# Selection by volume per atom among crystals of three elements

Of 13 crystals of three elements, the one whose volume per atom equals 12.61 Å³ to within 0.80 Å³ is to be identified. Calculations are done singly, with TPSS using VASP.

The candidates and their known values of the mean atomic mass are listed below.

```
candidate  structure  mean atomic mass (u)
TiMoN           P3m1                  52.6
MgCO3           R-3c                  16.9
SrCo2P2       I4/mmm                  53.5
SiGeO4          Imm2                  27.5
AlIn5N6           R3                  57.1
Si3Ge9Sn4         Cm                  75.8
GaInN2          R-3m                  53.1
Al2InSb3       I-4m2                  89.0
Mg3Te2Se        Imm2                  67.8
Al2GaN3         P3m1                  27.6
ZrTiN2         P-6m2                  41.8
InAlN2           R3m                  42.5
Al4SbAs3       P-43m                  56.8
```

Earlier results for crystals of three elements show that those with a higher mean atomic mass mostly have a larger volume per atom. This trend guides the choice of candidates here.

The first calculation, for ZrTiN2, yielded 10.86 Å³. The result falls short of the target. The next candidate is therefore InAlN2, whose mean atomic mass is higher at 42.5 u. Its result was 13.13 Å³. The result matches the target of 12.61 Å³, so this is the crystal that was looked for. The search took two runs.